At which strain along [100] under uniaxial stress does the transverse strain of Al2SeS (Pmn2_1) reach −0.17 %, within 0.03 %? This is answered with PBE calculations in VASP 6.6.1. Calculations can be carried out only at the following settings: -1.6, -0.8, +0.8 and +1.6 %.

The first run, at +1.6 %, gives −0.33 %.

Because a crystal that is stretched in one direction usually shrinks across it, a value that is too low indicates which side to search next. The choice is −0.8 %, giving 0.17 %.

Next, a linear estimate through the last two runs gives about +0.83 %, so the run is made at +0.8 %, the nearest available. It gives −0.17 %.

This is within the tolerance of the target, and the search ends.